**Adjusting share of N replaced by As to reach a chosen volume per atom in GaInN2 (P-4m2)**

Here the share of N replaced by As is varied until the calculated volume per atom of GaInN2 (P-4m2) lies within 0.60 Å³ of 16.77 Å³. All runs use SevenNet-0 in SevenNet. The available settings are 0, 25, 50 and 100 %, and runs at any other setting are not possible.

Starting at 0 %, the workflow obtains 13.84 Å³. With the starting setting at the edge of what is available and its result below the target, the search can only proceed in one direction. It moves to 25 %, where the calculation returns 16.74 Å³. Since the result falls inside the tolerance, the search is complete after two runs.